We search 12 aluminium-doped crystals that contain nickel for a crystal whose change in volume per atom is 2.58 % to within 0.05 %. Each candidate is calculated separately with EAM, using LAMMPS. For each candidate, the distance to the site's neighbours is available from earlier calculations:

\begin{tabular}{lrrr}
\hline
candidate & crystal structure & defect & mean distance to neighbours (Å) \\
\hline
Fe2CoNi & Pmm2 & Al-doped, cell of 24 atoms & 2.5875 \\
FeNi4Pd2Pt & P4mm & Al-doped, cell of 32 atoms & 2.6343 \\
CoNiCu2 & Cm & Al-doped, cell of 24 atoms & 2.5695 \\
FeNi6Pt & P4/mmm & Al-doped, cell of 32 atoms & 2.5446 \\
Fe2Co3Ni3 & P-4m2 & Al-doped, cell of 32 atoms & 2.5632 \\
Ni7Cu & Fm-3m & Al-doped, cell of 32 atoms & 2.5434 \\
FeCoNi & I4mm & Al-doped, cell of 27 atoms & 2.5552 \\
FeNi3 & Cu3Au type & Al-doped, cell of 32 atoms & 2.5475 \\
FeCoNiPt & Pmmm & Al-doped, cell of 32 atoms & 2.6111 \\
Ni7Pt & Fm-3m & Al-doped, cell of 32 atoms & 2.5540 \\
ZrNi3 & P6\_3/mmc & Al-doped, cell of 24 atoms & 2.6826 \\
NiCu & P4/mmm & Al-doped, cell of 32 atoms & 2.5680 \\
\hline
\end{tabular}

For aluminium-doped crystals that contain nickel, earlier results suggest that the change in volume per atom is mostly larger where the distance to the site's neighbours is larger. We use this as a guide.

First, Al-doped FeCoNiPt is calculated, with a result of 1.23 %. The result lies below the target, so we pick Al-doped ZrNi3, whose distance to the site's neighbours of 2.6826 Å is larger. Its result is 2.59 %. This crystal therefore meets the target of 2.58 %, and the search is complete.